For W (bcc), the strain along [001] under uniaxial stress is changed until the product of resistivity and mean free path comes to 7.589 ×10⁻¹⁶ Ω m², within 0.020 ×10⁻¹⁶ Ω m². Method: PBEsol. Program: FLEUR MaX-R8.1. Runs are available only at -3, -2, -1 and 0 %.

The search starts at −2 %. The result is 7.687 ×10⁻¹⁶ Ω m². The result is too high. One point does not give a direction. So the next run is at −3 %, giving 7.593 ×10⁻¹⁶ Ω m². This meets the target of 7.589 ×10⁻¹⁶ Ω m². No further runs.